We look for a crystal among 9 films with (100) faces with an ionisation energy of 4.751 eV. A deviation of up to 0.100 eV is accepted. Each candidate is calculated separately with VASP 6.6.1 at the PBE level. All calculations start from structures relaxed with PBEsol.

We already have band gaps for all candidates from earlier calculations. They are listed below.

| candidate | crystal structure | film | band gap (eV) |
|---|---|---|---|
| MgSiO3(100) | C2/m | 10.3 Å | 3.204 |
| Cd3Te2Se(100) | Imm2 | 9.0 Å | 1.469 |
| NaLaCd4P4(100) | P2/m | 14.0 Å | 1.000 |
| AlH3(100) | Pnnm | 8.1 Å | 2.610 |
| CdSO4(100) | Pmn2_1 | 16.3 Å | 3.039 |
| SrZnNF(100) | P4/nmm | 7.3 Å | 1.045 |
| Al2GaInN4(100) | I-4 | 11.4 Å | 0.364 |
| CuAgS(100) | Cmcm | 5.9 Å | 1.687 |
| Ga2O3(100) | C2/m | 6.0 Å | 2.258 |

In earlier results for films with (100) faces, candidates whose band gap is larger mostly have an ionisation energy that is higher. We rely on this when choosing. We start with Ga2O3(100). The result is 7.040 eV. The result is above the target. The next candidate should have a smaller band gap. We take Al2GaInN4(100), whose band gap is 0.364 eV, and get 4.712 eV. This crystal matches the target within the tolerance. The search is done.